At which biaxial strain in the (001) plane does the density of HfTiNb2C4 (C2/m) come to 8.248 g/cm³, to within 0.020 g/cm³? This question is addressed through PBE calculations carried out in CP2K 2026.2. Calculations can be carried out only at the following settings: -1.2, 0, +1.2 and +2.4 %.

The initial run was made at 0 % and produced 8.410 g/cm³. The value obtained so far is too high. Since stretching a crystal usually lowers its density, the next run was made at +1.2 %, which gives 8.260 g/cm³. The tolerance is met, and the search is accordingly closed.